At which pressure does the density of PtS (P4_2/mmc) reach 10.38 g/cm³ within 0.04 g/cm³? Determined by calculations with TPSS in VASP. Calculations can be run at 0, 2.5, 5, 7.5 and 10 GPa and at no other settings.

At 0 GPa the value is 9.96 g/cm³. The result is too low, and pressure raises the density. The search therefore continues with 5 GPa, giving 10.35 g/cm³. The search is complete after two runs, as this result lies within tolerance.